This entry seeks the biaxial strain in the (0001) plane at which AlAuO2 (P6_3/mmc) has a volume per atom of 11.64 Å³. A deviation of 0.02 Å³ is accepted. The runs use SevenNet-0 in SevenNet. Each run must use one of the settings -1, -0.5, 0, +0.5 and +1 %.

The first run, at 0 %, gives 11.52 Å³. The value so far is too low. It is known that stretching a crystal usually gives it more volume. The next setting is chosen on the side this points to. That setting is +1 %. It gives 11.69 Å³. By a linear estimate, the target lies near +0.71 %. The next run uses +0.5 %, which is nearest. It gives 11.61 Å³. No available setting meets the target of 11.64 Å³. The two neighbouring settings +0.5 % and +1 % bracket it. Both results fall outside the tolerance. The nearest is +0.5 %, which gives 11.61 Å³. Linear interpolation puts the target near +0.69 %.